Identifying a crystal with a prescribed density among crystals that contain nitrogen

The aim is to identify which of 16 crystals that contain nitrogen has a density of 13.0 g/cm³, to within 0.4 g/cm³. The density is calculated with PET-OMat-S in UPET 0.3.1, one candidate at a time.

For all candidates, the mean atomic mass is known in advance and is given below.

\begin{tabular}{lrr}
\hline
candidate & structure & mean atomic mass (u) \\
\hline
ZrMoCN & R3m & 53.3 \\
ZrNb5N6 & R32 & 53.3 \\
GaAlN2 & P-3m1 & 31.2 \\
Si3N4 & P31c & 20.0 \\
Ca3CdI2N2 & Cmm2 & 64.3 \\
ScAl2GaN4 & I-4 & 28.1 \\
Ta2W3CN4 & P-6m2 & 98.1 \\
AlIn2SbN2 & P3m1 & 67.7 \\
Al4Ga4AsN7 & Pm & 35.0 \\
Sc2AlInN4 & P2/m & 36.0 \\
YScGaInN4 & P2/m & 46.8 \\
MgHfN2 & I4\_1/amd & 57.7 \\
GdYN2 & P4/mmm & 68.5 \\
VW2N3 & P-6m2 & 76.8 \\
W2SiN & P4/mmm & 102.4 \\
Sc3B5N8 & Cm & 18.8 \\
\hline
\end{tabular}

The choice of candidates draws on earlier results for crystals that contain nitrogen, which indicate that a higher mean atomic mass mostly goes together with a higher density. The calculation for Al4Ga4AsN7, taken first, gives 4.7 g/cm³. To raise the result, a candidate with a higher mean atomic mass is selected, namely Ta2W3CN4 (98.1 u). It yields 15.2 g/cm³. A linear estimate from the last two results puts the target near a mean atomic mass of 84.9 u. The closest remaining candidate is VW2N3 (76.8 u), which yields 13.0 g/cm³. The deviation from the target lies within the tolerance. This crystal is accordingly the one sought, found after three runs.